## Finding the biaxial strain in the (100) plane that gives ZrTiSn2Te8 (P2/m) a wanted volume per atom

The task: find the biaxial strain in the (100) plane at which ZrTiSn2Te8 (P2/m) has a volume per atom of 30.0 Å³, to within 0.1 Å³. Each run is a PBE+D3(BJ) calculation in GPAW. Only the settings -0.8, 0, +0.8 and +1.6 % are available for runs.

Start with 0 %: the result is 29.3 Å³.

So far the result is too low. We know that stretching a crystal usually gives it more volume, so we move to +1.6 % and get 29.9 Å³. This meets the target within the tolerance, and the search ends.